# Mg2CdAg (Heusler): finding the pressure that gives the wanted mean nearest-neighbour distance

The question is at which pressure the mean nearest-neighbour distance of Mg2CdAg (Heusler) reaches 2.814 Å, within 0.005 Å. I answered it with calculations using WC in SIESTA 5.4.2. The available runs are at 0, 2, 4 and 8 GPa, and computing at any other setting was not possible.

I began at 0 GPa and got 2.913 Å. So far the result is too high, and pressure usually brings the atoms closer together. That points to 2 GPa, and running it gave 2.882 Å.

A straight line through the last two runs reaches the target at about 6.4 GPa. The nearest available setting is 8 GPa, which gives 2.817 Å. With that, the target is met within tolerance and no further runs are needed.